### Band gap of crystals of space group P222_1 and selection of a candidate

For 8 crystals of space group P222_1, the task is to find one whose band gap equals 0.67 eV within 0.07 eV, by calculating the band gap of single candidates in GPAW with r2SCAN. For guidance, the mean atomic mass of every candidate, known in advance, is tabulated below.

```
candidate   mean atomic mass (u)
MgCdGe2As4                    73
AuPdSn4Bi4                   161
InTlCu2Se4                    95
CdHgSeS                      106
TiSnS4                        49
AlGa2InSb4                    96
HfSi2GeO8                     36
CdHgAs4                      102
```

The choice of candidates is guided by earlier results for crystals of space group P222_1, in which a higher mean atomic mass mostly goes with a smaller band gap. Starting with InTlCu2Se4, a value of 0.00 eV was obtained. As the last result is too low, MgCdGe2As4, with a lower mean atomic mass (73 u), was calculated next and gave 0.65 eV. The target of 0.67 eV is thereby met within the tolerance, and this crystal is identified as the one sought.